**Search over strain along [110] under uniaxial stress for a target phonon-limited electron mobility at 300 K along the stress in ZnSe (zinc blende)**

This search looks for the strain along [110] under uniaxial stress that brings the phonon-limited electron mobility at 300 K along the stress of ZnSe (zinc blende) to 722.6 cm²/(V s) within 2.0 cm²/(V s). All runs use r2SCAN in VASP 6.6.1. The mobility also draws on other calculations: HSE06 bands from VASP, and GGA electron–phonon couplings from Quantum ESPRESSO. The available settings were limited to 0, +1.5, +3 and +4.5 %.

Starting at 0 %, the calculation gives 741.0 cm²/(V s). With the first setting already at the limit of the range and its result too high, every remaining candidate lies on one side. Next in line is +1.5 %, with a result of 736.5 cm²/(V s). Moving in the right direction but falling short, the search continues at +3 %, which gives 721.3 cm²/(V s). With this value inside the tolerance, the search stops after three runs.